This entry searches 10 crystals that contain tellurium for a transverse speed of sound of 1.362 km/s, within 0.030 km/s. Each candidate is calculated in turn with MACE-MPA-0 in MACE.

The table lists the volume per atom of each candidate, taken from earlier calculations.

```
candidate	volume per atom (Å³)
Cd4Te2SeS (R3m)	32.5
Mg2Zn2Te3Se (R3m)	30.6
Ge2Sn2TeSe3 (Cm)	27.3
Zn2Be3CdTe3Se3 (P31m)	24.3
NaGa2AgTe4 (I-4)	33.6
Ta3Te4 (P6_3/m)	25.8
GaAuTe2 (R3m)	32.0
Y4TeSeO4 (Cmmm)	18.6
Zn3Te2Se (P3m1)	27.8
TaReTe2S2 (Imm2)	23.3
```

For crystals that contain tellurium, the transverse speed of sound mostly falls as the volume per atom rises. Earlier results show this. The choice of the next candidate follows it.

1. Ta3Te4 is calculated first. It gives 1.869 km/s.
2. Too high. Cd4Te2SeS is chosen next for its larger volume per atom of 32.5 Å³. The result is 1.575 km/s.
3. Above the target. The search turns to NaGa2AgTe4, whose volume per atom is 33.6 Å³, a larger value. Its result is 1.382 km/s.

This crystal is the match. The search took three runs.